**Which of the crystals of space group C2 has the wanted formation energy**

We look for a crystal among 10 crystals of space group C2 with a formation energy of -0.2913 eV/atom. A result within 0.0600 eV/atom counts. Each candidate is calculated on its own with rev-vdW-DF2 in VASP.

The table below gives the known mean atomic mass of every candidate.

| candidate | mean atomic mass (u) |
|---|---|
| CoIrCl6 | 58 |
| Ti2MoSn2Se10 | 81 |
| TiCrCl6 | 39 |
| CrCuP2S6 | 37 |
| CrNiAs2Se6 | 73 |
| NiRhAs2Se6 | 79 |
| MnNiSb2S6 | 55 |
| V2Sn3O8 | 45 |
| AgMoP2Se6 | 74 |
| AgWP2Se6 | 83 |

The choice was guided by earlier results for crystals of space group C2. In that group, those with a higher mean atomic mass mostly have a higher formation energy.

Our first candidate is TiCrCl6, with a calculated formation energy of -1.5144 eV/atom. That value is too low. We move to a higher mean atomic mass and take CrNiAs2Se6, whose mean atomic mass is 73 u. The result is -0.1824 eV/atom. This is too high. So we pick a crystal with a lower mean atomic mass: MnNiSb2S6, with 55 u. It gives -0.3287 eV/atom. The value is close enough to -0.2913 eV/atom. This crystal is the answer.